Among 10 crystals that contain arsenic, I look for one with a longitudinal speed of sound of 5.02 km/s, within 0.04 km/s, calculating one candidate at a time with SevenNet-0+D3(BJ) in SevenNet 0.13.0.

Here is the volume per atom for each candidate, as known from earlier calculations.

| candidate | structure | volume per atom (Å³) |
|---|---|---|
| AlGa4As4P | R3m | 22.3 |
| Al2SbAs | Pmm2 | 25.6 |
| AlGa3Sb2As2 | P3m1 | 25.5 |
| ZnAlAsSe | R3m | 22.6 |
| Al2BiAs | P-4m2 | 26.7 |
| Bi3AsO7 | P-1 | 14.1 |
| AlGa2InSbAs3 | P3m1 | 25.5 |
| Al2Ga2SbAs3 | R3m | 24.3 |
| ZnAl2SiAs4 | I-42m | 22.2 |
| Al5As4P | R3m | 22.2 |

The choice follows a trend from earlier results for crystals that contain arsenic: a larger volume per atom mostly comes with a lower longitudinal speed of sound. ZnAlAsSe goes first, at 4.75 km/s. That is too low, so I take a crystal with a smaller volume per atom next: ZnAl2SiAs4, whose volume per atom is 22.2 Å³. It gives 5.01 km/s. This lies within the tolerance, so the search ends with this crystal after two runs.